# Selecting among crystals of space group P4/mmm by mean nearest-neighbour distance

This section follows a search through 9 crystals of space group P4/mmm for a mean nearest-neighbour distance of 2.12 Å, with a tolerance of 0.02 Å, where each candidate was calculated in turn with MACE-MPA-0 in MACE.

The mean atomic mass, already known for each candidate, is listed in the following table.

```
candidate   mean atomic mass (u)
BaTi2SnO6                     45
TiAlIr2                      115
KTi2BiO6                      44
Zr3SnPb2O9                    63
ZrTi2MoN4                     42
EuNb2O6                       48
DyYN2                         70
FeRe2SnC                     112
BaPd2As2                     100
```

Among crystals of space group P4/mmm, a higher mean atomic mass has mostly gone along with a larger mean nearest-neighbour distance in earlier results, which served as a guide in this search.

FeRe2SnC is taken first, and its mean nearest-neighbour distance comes to 2.15 Å. Since the result lies above the target, the next candidate has a lower mean atomic mass. It is BaPd2As2, at 100 u, and it gives 2.76 Å. The value for BaPd2As2 runs counter to the rule of thumb and moves away from the target, so the mean atomic mass alone does not settle the matter, and the search continues. Being too high, the result leads to ZrTi2MoN4, a candidate with a lower mean atomic mass of 42 u. Its calculation gives 2.11 Å. The value is close enough to 2.12 Å to identify this crystal as the one sought, after three runs.